### Locating a chosen density of states near the Fermi level among crystals of space group C2/m

Among 12 crystals of space group C2/m, we seek one with a density of states near the Fermi level of 0.31 states/eV per atom within 0.03 states/eV per atom. The calculations use MS2 as implemented in VASP, one candidate at a time. The geometries come from an earlier relaxation with PBEsol. The mean atomic mass is already known for every candidate, as listed below.

| candidate | mean atomic mass (u) |
|---|---|
| In4Au | 131.2 |
| AlRuSb2O6 | 46.8 |
| Cu3AuSn4 | 107.8 |
| HfTa4C5 | 96.2 |
| CoPd5 | 98.5 |
| WP2 | 81.9 |
| CrAl8Mo | 36.4 |
| Zr2NbV2Re | 93.9 |
| CoCu5 | 62.8 |
| CrMoB8 | 23.4 |
| CoNi5 | 58.7 |
| Nb2W5 | 157.9 |

Among crystals of space group C2/m, those with a higher mean atomic mass mostly have a higher density of states near the Fermi level, according to earlier results. The search uses this trend.

1. Our first candidate, Zr2NbV2Re, yields 1.06 states/eV per atom.
2. The result is too high. We therefore pick a crystal with a lower mean atomic mass: CrAl8Mo, at 36.4 u. It gives 0.33 states/eV per atom.

This lies within the tolerance, so this crystal is the one looked for.